Which of 8 films that contain silicon has an ionisation energy of 4.841 eV, within 0.010 eV? The ionisation energy is calculated with r2SCAN in the unnamed code, one candidate at a time. The crystal structures had been relaxed with PBE before these calculations.

Before the search, the band gap of each candidate is known from previous calculations, as listed below.

```
candidate           crystal structure   film  band gap (eV)
Si3GeSn2C4(11-20)                P3m1  3.4 Å           1.05
NbSiC2(11-20)                    P3m1  4.8 Å           0.44
Si4Ge2SnC3(11-20)                 R3m  3.5 Å           0.75
Si3Ge2Sn2C3(11-20)                R3m  3.6 Å           0.91
Si3Ge3Sn2C2(010)                   Cm  3.8 Å           0.95
Al4SiC2(11-20)                   R-3m  7.1 Å           0.48
Si2Ge5C3(11-20)                   R3m  6.9 Å           0.28
SiGe2Pb(010)                       Cm  4.2 Å           0.49
```

The choice of candidate rests on a trend from earlier results for films that contain silicon. Those with a larger band gap mostly show a higher ionisation energy.

The calculation for NbSiC2(11-20), the first candidate, gives 4.736 eV. The result is too low. With a larger band gap of 0.75 eV, Si4Ge2SnC3(11-20) is next and gives 4.818 eV. Joining the last two results by a straight line gives a band gap of about 0.84 eV. Among those left, Si3Ge2Sn2C3(11-20), at 0.91 eV, is nearest. Its result is 4.987 eV. The search ends without a match. From the results so far and the rule that guided the search, the wanted crystal should have a band gap between 0.75 eV and 0.91 eV. None of the untried candidates falls in that range. The closest result is that of Si4Ge2SnC3(11-20), with 4.818 eV.